At what strain along [100] under uniaxial stress does the volume per atom of CoPdGe2 (Pmn2_1) come to 14.50 Å³, within 0.01 Å³? This is settled by calculations with rSCAN in GPAW. Runs could be performed at -1.5, 0, +1.5 and +3 % and at no other settings.

The search starts at 0 %, which gives 14.43 Å³. The value so far is too low. Since stretching a crystal usually gives it more volume, the next setting is +1.5 %, which gives 14.48 Å³. The target lies further on, and the run at +3 % yields 14.54 Å³. The search ends without a match. The settings +1.5 % and +3 % are neighbours whose results bracket the target of 14.50 Å³, though both miss the tolerance. The closest result is that of +1.5 %, at 14.48 Å³, and a linear estimate puts the target at about +2.0 %.